# Matching a wanted density for FeCoNiPt (Pmmm) by adjusting the biaxial strain in the (001) plane

For FeCoNiPt (Pmmm), which biaxial strain in the (001) plane brings the density to 12.618 g/cm³, within 0.030 g/cm³? Each trial is a PET-OMat-S calculation in UPET 0.3.1. The available settings are -2, -1, 0, +1 and +2 %. There are no runs at any other setting.

At -1 %, the result is 12.481 g/cm³. The value so far is too low. Since stretching a crystal usually lowers its density, the next setting to try is -2 %, on the side that this points to. It gives 12.636 g/cm³.

That is close enough to 12.618 g/cm³, within the tolerance, so the search ends after two runs. If we interpolate between runs, the value 12.618 g/cm³ falls at about -1.88 %.